Search over biaxial strain in the (100) plane for a given volume per atom of SiGeN2O (Cc)

This part of the data set records a search for the biaxial strain in the (100) plane that brings the volume per atom of SiGeN2O (Cc) to 13.184 Å³, to within 0.020 Å³, using calculations with PET-OMAD-S in UPET. Runs can be carried out at 0, +0.5, +1 and +1.5 % and at no other settings.

At 0 %, the starting point, the calculation yields 12.882 Å³. The result up to here was too low. Given that stretching a crystal usually gives it more volume, the appropriate next setting was +1 %, and it gave 13.090 Å³. According to a linear estimate based on the last two runs, the target is reached at about +1.45 %. The nearest available setting is +1.5 %, where the result is 13.196 Å³. This is within the tolerance of the target, so the search ended here after three runs.